At which thickness of a film with (001) faces does the density of states near the Fermi level of VNi2 (Immm) equal 1.166 states/eV per atom, within 0.020 states/eV per atom? The question is answered by r2SCAN calculations in VASP. Before these calculations, the structures had been relaxed with PBEsol. The setting can take only the values 7.5, 11.3, 15 and 18.8 Å, and no others are available for calculation.

The initial run is made at 18.8 Å and gives 1.003 states/eV per atom.

The value from the first run was too low, and that run already used an extreme setting. So the search can only go one way. 11.3 Å comes next and gives 1.168 states/eV per atom. This result lies within the tolerance, and the search ended.